For BN (wurtzite) I look for the thickness of a film with (11-20) faces that brings the mean nearest-neighbour distance to 1.47 Å within 0.01 Å. The runs are PBE calculations done in the unnamed plane-wave code. The available settings are limited to 5.1, 7.7, 10.2 and 12.8 Å. No other settings can be run.

At 12.8 Å the result is 1.53 Å. The first run used a setting at one end of the available range, and its result was too high. Only the settings on one side of it are left, so I run 10.2 Å next. It gives 1.52 Å. The last step went the right way but not far enough, so I go on to 7.7 Å. It gives 1.50 Å. That moved toward the target without reaching it. I continue in the same direction to 5.1 Å and get 1.47 Å. This result lies close enough to 1.47 Å, and the search ends after four runs.